Which of 12 crystals of space group P3 has a formation energy of -0.979 eV/atom, within 0.100 eV/atom? The formation energy is calculated with SevenNet-0 in SevenNet 0.13.0, one candidate at a time.

Previous calculations provide the volume per atom of each candidate. They are listed in the table below.

```
candidate    volume per atom (Å³)
Si2SbAs3O14                13.928
Si3SnO8                    18.035
Si2Sb3AsO14                14.755
SiSn3O8                    22.364
Ta2NbN3                    11.603
HfSi3O8                    18.951
TiTa3Cr2C6                 11.030
HfSi2SnO8                  20.304
Ta3NbCr2C6                 11.349
Si3GeO8                    16.680
Ti2GeSnO8                  23.794
Na2PClO8                   24.463
```

For crystals of space group P3, previous results suggest a simple guide: where the volume per atom is larger, the formation energy is mostly lower. The candidates are picked with this in mind. We begin with TiTa3Cr2C6. Its formation energy comes out as -0.042 eV/atom. Because this is too high, we try Si2Sb3AsO14, which has a larger volume per atom (14.755 Å³), and obtain -1.533 eV/atom. A straight line through the last two results puts the target at a volume per atom of about 13.371 Å³. Of the candidates left, Si2SbAs3O14 comes nearest (13.928 Å³), and it gives -1.545 eV/atom. Contrary to the rule of thumb, Si2SbAs3O14 takes the value further from the target. Clearly the volume per atom is not the only factor, and we go on. Since the result lies below the target, we turn to a crystal with a smaller volume per atom. This is Ta3NbCr2C6, at 11.349 Å³, and it gives 0.026 eV/atom. A linear estimate from the last two results places the target near a volume per atom of 12.999 Å³. The closest remaining candidate is Ta2NbN3, at 11.603 Å³. It gives -0.956 eV/atom. With this result the search is complete, and this is the crystal that was looked for.